Calculations with PBE in GPAW 26.7.0 are used to find out at which thickness of a film with (110) faces the minimum direct gap of CuI (zinc blende) equals 1.42 eV, within 0.03 eV. A relaxation with r2SCAN preceded these calculations and provided the crystal structures. Only the following settings are available for runs: 6.3, 10.6, 14.8 and 19 Å.

Starting at 19 Å, we find 1.17 eV. An initial calculation at the limit of the range gave a value below the target. Only settings in one direction are therefore left, and 14.8 Å follows with 1.27 eV. The last step went the right way but not far enough, so we go further, to 10.6 Å. This gives 1.42 eV. That is within the tolerance, and the search is complete.